Finding the biaxial strain in the (0001) plane at which AlGaIn2O6 (P-6m2) reaches a set mean nearest-neighbour distance

Calculations with PBE in VASP 6.6.1 determine at which biaxial strain in the (0001) plane the mean nearest-neighbour distance of AlGaIn2O6 (P-6m2) reaches 1.988 Å, to within 0.001 Å. Only the settings -1, 0, +1 and +2 % can be computed.

Starting at −1 %, the value is 1.982 Å. So far the result is too low. Because stretching a crystal usually moves its atoms apart, the search moves to 0 %. The result there is 1.985 Å. Drawing a straight line through the last two points puts the target near +1.0 %. At +1 %, the nearest available setting, the value is 1.987 Å. This matches the target within the tolerance. The search ends here, after three runs.

For reference, the full set of runs follows in chronological order.

```
strain (%),mean nearest-neighbour distance (Å)
-1,1.982
0,1.985
1,1.987
```